The question addressed here is what strain along [1-100] under uniaxial stress gives IrRu5 (P-6m2) a volume per atom of 13.46 Å³, within 0.01 Å³. It is answered by a sequence of PBEsol calculations in VASP 6.6.1. Calculations are available only at the following settings: 0, +0.8, +1.6 and +2.4 %.

A first calculation at 0 % returns 13.44 Å³. So far the result is too low. It is known that stretching a crystal usually gives it more volume. The search therefore moves to +1.6 %, which yields 13.56 Å³. Since the target falls between the values obtained at 0 % and +1.6 %, an intermediate setting, +0.8 %, is tried next. The result is 13.50 Å³. Between the neighbouring settings 0 % and +0.8 % the result passes the target of 13.46 Å³, but neither setting comes within the tolerance. The setting 0 % gives the closest value, 13.44 Å³. Interpolating linearly, the target would be reached at roughly +0.27 %.